Finding a crystal with a chosen formation energy among crystals that contain lutetium

The question: which of 11 crystals that contain lutetium has a formation energy of -2.677 eV/atom, within 0.100 eV/atom? The formation energy is calculated with PBEsol in ABINIT 10.8.3, one candidate at a time. For each candidate, the mean atomic mass is already known:

```
candidate  structure  mean atomic mass (u)
LuScO3          P3m1                 53.58
Lu2Pb2O7       Fd-3m                 79.67
LuZr2B6         R-3m                 46.92
NaLu2AgO4      I-4m2                 68.10
Lu2Mg            R32                124.75
Lu2Pd2Pb      P4/mbm                154.00
LuYSc2O6          R3                 44.98
Lu2AsPO8       I-4m2                 48.65
Lu2AlGaO6         Cm                 54.26
LuCuBrN         P3m1                 83.11
LuMgScO4        I4mm                 44.03
```

We know something from earlier results. In crystals that contain lutetium, the formation energy is mostly higher when the mean atomic mass is higher. The search uses this.

Starting with Lu2Pd2Pb, we obtain -0.812 eV/atom.

Above the target, so we move to a lower mean atomic mass. LuCuBrN (83.11 u) yields -1.001 eV/atom.

The result is too high. LuMgScO4 has a lower mean atomic mass, namely 44.03 u. It comes out at -2.986 eV/atom.

Drawing a straight line through the last two results gives about 50.11 u for the mean atomic mass. Of those left, Lu2AsPO8 (48.65 u) is nearest: -2.738 eV/atom.

This is the crystal we wanted. No further candidates are needed.